Searching crystals of space group Pmm2 that contain phosphorus for a target bulk modulus

This exercise looks for a bulk modulus of 179.50 GPa, within 5.00 GPa, among 12 crystals of space group Pmm2 that contain phosphorus. Candidates are run one after the other with PET-OMAD-S in UPET. Earlier calculations give the volume per atom for every candidate. These values are collected in the following table.

| candidate | volume per atom (Å³) |
|---|---|
| Al5GaAsP5 | 20.79 |
| Al2InAuP4 | 21.58 |
| AlTlAsP | 24.82 |
| AlGa3SbP3 | 22.09 |
| Sr3SbP | 39.73 |
| Al3InAs3P | 23.44 |
| Ga3BSbP3 | 19.40 |
| TaNb3P4 | 15.54 |
| TaNb2VAs2P2 | 15.73 |
| Ta2WMoP4 | 14.75 |
| In4Sb3P | 32.01 |
| AlInSbP | 26.90 |

Among crystals of space group Pmm2 that contain phosphorus, a larger volume per atom has mostly gone with a lower bulk modulus in earlier results. The search uses this to choose candidates. First we calculate AlTlAsP: the bulk modulus is 61.54 GPa. The result falls short of the target. We pick a crystal with a smaller volume per atom, Ta2WMoP4 at 14.75 Å³, and obtain 213.29 GPa. A straight line through the last two results puts the target at a volume per atom of about 16.99 Å³. Of those left, TaNb2VAs2P2 comes nearest (15.73 Å³), and it gives 171.95 GPa. This is too low, so the next candidate has a smaller volume per atom: TaNb3P4, with 15.54 Å³. It gives 182.78 GPa. The result matches the target of 179.50 GPa, so this is the crystal sought. The search ends after four runs.